Search over biaxial strain in the (0001) plane for a target mean nearest-neighbour distance in CaMgC2O6 (R-3)

Below, the biaxial strain in the (0001) plane is varied for CaMgC2O6 (R-3) until its mean nearest-neighbour distance lies within 0.001 Å of 1.468 Å. The calculations were done in VASP 6.6.1 with PBEsol. Keep in mind that runs exist for -3.6, -2.4, -1.2 and 0 % only.

We start at 0 %, which gives 1.480 Å. At this point the result is too high. It is known that stretching a crystal usually moves its atoms apart. The search therefore continues with -2.4 %, and the value becomes 1.472 Å. The last two runs, joined by a straight line, point to about -3.6 %. The nearest available setting is -3.6 %. It gives 1.468 Å. That is close enough to the target of 1.468 Å, and the search ends after three runs.